### Finding the biaxial strain in the (110) plane at which Rb2LaAgCl6 (Fm-3m) reaches a target strain normal to the plane

We look for the biaxial strain in the (110) plane that brings the strain normal to the plane of Rb2LaAgCl6 (Fm-3m) to 2.0 % (tolerance 0.2 %), calculating with PBEsol in SIESTA. The choice is limited to -1.5, -0.75, +0.75 and +1.5 %. Settings in between can't be run.

The search begins at -0.75 %, with a result of 1.0 %.

So far the result is too low. We know that a crystal that is stretched in a plane usually gets thinner across it. That points to -1.5 %, which gives 2.0 %.

This meets the target, and we stop.